# Finding the biaxial strain in the (001) plane that gives GaAs (zinc blende) a target density

At what biaxial strain in the (001) plane does the density of GaAs (zinc blende) come to 5.022 g/cm³, within 0.009 g/cm³? To find out, we ran PBE calculations in CP2K 2026.2 at several settings. Only the settings -1.5, -0.75, 0, +0.75 and +1.5 % are available for runs, so the search is limited to these.

Starting from +1.5 %, the result is 4.916 g/cm³. Our current value is too low. Physics points the way here: stretching a crystal usually lowers its density. Following that, we moved to 0 % and obtained 5.003 g/cm³. That moved in the right direction without reaching the target, so we continue to −1.5 % and get 5.093 g/cm³. The target now lies between the results at −1.5 % and 0 %, so the next run is at −0.75 %, between the two. It gives 5.048 g/cm³. The target of 5.022 g/cm³ lies between the results for −0.75 % and 0 %, two neighbouring settings, and neither is close enough to count. The search therefore ends with 0 % as the closest setting, at 5.003 g/cm³. Linear interpolation between the two results suggests the target would be reached at about −0.32 %.